A target density of 16.683 g/cm³ for Ta (bcc), within 0.006 g/cm³, is approached by varying the strain along [110] under uniaxial stress, with each run computed using EAM in LAMMPS. Calculations were restricted to 0, +0.8, +1.6 and +2.4 %.

At +2.4 %, a value of 16.567 g/cm³ is obtained.

The value obtained so far was too low. Since stretching a crystal usually lowers its density, the search was moved to +0.8 %, where 16.637 g/cm³ was obtained.

A linear estimate from the last two runs places the target near -0.25 %, so the closest available setting, 0 %, is used next and yields 16.682 g/cm³.

The target of 16.683 g/cm³ is thus met within the tolerance, and no further runs were required.